For Ge3N4 (I-43d), the band gap should reach 1.850 eV, give or take 0.010 eV. The setting varied is the biaxial strain in the (110) plane, and each run uses PBE in GPAW. Runs are available only at the following settings: -2.25, -1.5, -0.75 and 0 %.

Starting at 0 %, the calculation gives 1.629 eV. Since the first value, taken at one end of the available settings, was too low, the remaining candidates all lie on a single side. Next comes -1.5 %, and it gives 1.789 eV. A linear estimate based on the last two runs suggests -2.07 %. Since -2.25 % is the nearest setting available, that is where the next run goes. It gives 1.849 eV. This result is close enough to the target of 1.850 eV, and the search stops after three runs.